Among 11 sheets that contain selenium, we want one whose ionisation energy comes to 5.82 eV, within 0.04 eV. Calculations run one candidate at a time with PBE+D3 in VASP. All calculations start from structures relaxed with PBE+D3(BJ).

From earlier calculations, the band gap is already known for every candidate:

```
candidate                    form  band gap (eV)
In3Se2S                  2 layers          1.171
BiSbTe2Se                3 layers          0.309
MgSbSe3                  3 layers          0.931
BiSb3Te4Se2          single layer          0.700
GeSnSe4              single layer          0.235
InSe                     4 layers          1.271
Sb4Se3S3             single layer          0.546
InCuP2Se6                2 layers          0.809
GaInSeS              single layer          1.362
AlAuSe2                  2 layers          0.534
Bi2Te2Se     parallel, Te over Bi          0.619
```

To pick the next candidate, it helps that in earlier results for sheets that contain selenium, those with a larger band gap mostly had a higher ionisation energy. The search begins with GeSnSe4. Its ionisation energy is 5.72 eV. Below the target. BiSbTe2Se has a larger band gap, 0.309 eV, and gives 4.84 eV. This time the rule of thumb did not hold: BiSbTe2Se took us further from the target. So the band gap is not all that matters here. The search goes on. Since the result is below the target, a crystal with a larger band gap is chosen next. This is InSe, whose band gap is 1.271 eV, and its result is 5.42 eV. Too low a value calls for a larger band gap. The candidate GaInSeS, with 1.362 eV, is calculated next and gives 5.83 eV. That fits the target of 5.82 eV, so this crystal is the answer.